There are 12 crystals that contain nitrogen to choose from. We want one whose formation energy is -0.2617 eV/atom, to within 0.0300 eV/atom. The formation energy is calculated for each candidate in turn, with Quantum ESPRESSO 7.5 at the vdW-DF3-opt2 level. For each candidate, the mean nearest-neighbour distance is known from earlier calculations. The table lists these values.

| candidate | structure | mean nearest-neighbour distance (Å) |
|---|---|---|
| Sc2AlB3N6 | P31m | 1.6758 |
| Al4PN3 | Pm-3m | 2.1925 |
| Al3B3SbP2N3 | P31m | 1.8033 |
| HfSi5N8 | I-4 | 1.7646 |
| AlN | P4_2/mnm | 1.8736 |
| W2N3 | P6_3/mmc | 2.0571 |
| GaN | wurtzite | 1.9548 |
| GaN | zinc blende | 1.9567 |
| Al4P3N | Pm-3m | 2.4385 |
| Si5GeN8 | I-4 | 1.7561 |
| Si5SnN8 | I-4 | 1.7630 |
| Al3B3Sb2PN3 | P31m | 1.8310 |

We pick candidates using earlier results for crystals that contain nitrogen. In that group, mean nearest-neighbour distances and formation energies mostly rise together.

The search begins with GaN (zinc blende), which gives -0.6080 eV/atom.

Below target. The next choice is W2N3, with a larger mean nearest-neighbour distance of 2.0571 Å. Its result is -0.2798 eV/atom.

This crystal meets the target of -0.2617 eV/atom within the tolerance. We stop here, after two runs.